## Search among crystals of space group P3m1 that contain nitrogen for a wanted elastic constant C12

The question was which of 13 crystals of space group P3m1 that contain nitrogen would give an elastic constant C12 of 57.79 GPa, with a tolerance of 7.00 GPa. Candidates were calculated one after the other with MACE-MPA-0 in MACE 0.3.16. The table below gives the formation energy for each candidate, taken from calculations made earlier.

```
candidate   formation energy (eV/atom)
AlGa3PN3                       -0.5459
Ga3AsPN                        -0.1990
AlWN2                          -0.6903
Al4SbAsN2                      -0.5388
TaCrMo2N4                      -0.5678
ZrHfCrN3                       -1.3202
Al3InAs2N2                     -0.4601
HfV2CN2                        -1.0244
In6As3P2N                      -0.1008
Al5GaP3N3                      -0.7570
TaMo7N8                        -0.4537
TaRuCN                         -0.1681
TaGaN2                         -0.4728
```

Previous results for crystals of space group P3m1 that contain nitrogen pointed to a lower elastic constant C12 in those with a higher formation energy, and this served as the guide for the search.

First, TaCrMo2N4 was calculated, giving an elastic constant C12 of 224.58 GPa. The result was above the target, and we moved to a higher formation energy with In6As3P2N (-0.1008 eV/atom), which gave 55.36 GPa. That result matched 57.79 GPa within the tolerance, so the search stopped after two runs.